## A crystal with a chosen maximum zone-centre phonon frequency without LO shift among crystals that contain lead

Target: a maximum zone-centre phonon frequency without LO shift of 260 cm⁻¹, within 20 cm⁻¹. The candidates are 11 crystals that contain lead. Their maximum zone-centre phonon frequency without LO shift is calculated one by one with MACE-MPA-0 in MACE 0.3.16. The volume per atom of every candidate is known from earlier calculations. It is listed below.

```json
[
  {"candidate": "SrPbO2", "structure": "P4/mmm", "volume per atom (Å³)": 18.0},
  {"candidate": "La2HfPbO6", "structure": "P4/mmm", "volume per atom (Å³)": 15.6},
  {"candidate": "ZrNbPb2O6", "structure": "P4mm", "volume per atom (Å³)": 14.7},
  {"candidate": "Ba3Ti2PbO9", "structure": "Cmmm", "volume per atom (Å³)": 14.2},
  {"candidate": "CaZr2Pb2", "structure": "P4/nmm", "volume per atom (Å³)": 28.8},
  {"candidate": "NaLi2Pb", "structure": "Heusler", "volume per atom (Å³)": 22.1},
  {"candidate": "SrZrOsPbO6", "structure": "I-4", "volume per atom (Å³)": 13.7},
  {"candidate": "Cd2PbS3", "structure": "P-3m1", "volume per atom (Å³)": 22.7},
  {"candidate": "SrHf2PbSe6", "structure": "Amm2", "volume per atom (Å³)": 27.5},
  {"candidate": "HgPbSe2", "structure": "R-3m", "volume per atom (Å³)": 26.9},
  {"candidate": "SnPb2SeS2", "structure": "I4mm", "volume per atom (Å³)": 27.6}
]
```

Earlier results for crystals that contain lead show a trend. Those with a larger volume per atom mostly have a lower maximum zone-centre phonon frequency without LO shift. This guides the choice. The rule applies only to crystals that contain lead.

The search starts with Ba3Ti2PbO9. The result is 687 cm⁻¹. The result is above the target. So a crystal with a larger volume per atom comes next: Cd2PbS3, at 22.7 Å³. It yields 258 cm⁻¹. The match is found. The search ends here, after two runs.